The target is a density of 7.3 g/cm³, within 0.2 g/cm³, among 10 crystals of space group Pm that contain sulfur. Each candidate is calculated in turn with MACE-MPA-0, using MACE. For every candidate the mean atomic mass is already available:

```
candidate   mean atomic mass (u)
Fe2TeSeS2                   63.7
Ge2TeS                      76.2
MgCd5Se3S3                  76.6
ReMo3Sb2S4                  84.6
Mg2ZnCdS4                   44.3
Li2Al2SeS3                  30.4
Sn2TeS                      99.3
ZnCd2HgS4                   77.4
SnPbTeS                    121.4
Pb2TeS                     143.5
```

In earlier results for crystals of space group Pm that contain sulfur, crystals whose mean atomic mass is higher mostly had a higher density. The search follows this rule within the family.

The search opens with MgCd5Se3S3, whose density comes out as 4.6 g/cm³. The value is below the target. A candidate with a higher mean atomic mass, SnPbTeS at 121.4 u, gives 6.2 g/cm³. With the result too low, Pb2TeS is chosen for its higher mean atomic mass of 143.5 u. It returns 7.2 g/cm³. Here the crystal that was looked for is found, and no further candidates are needed.